Question: at which thickness of a film with (001) faces does the minimum direct gap of KCl (rock salt) reach 4.963 eV, within 0.004 eV? Answered by calculations with PBE in GPAW. Before these calculations, each structure was relaxed with PBEsol. Settings that can be run are limited to 6.2, 9.4, 12.5 and 15.6 Å.

Starting at 15.6 Å, the result is 4.979 eV. The starting setting was the end of the available range, and its value was too high. The search can move in one direction only. Next: 12.5 Å, giving 4.960 eV. The target was 4.963 eV, and this result is within tolerance. Done.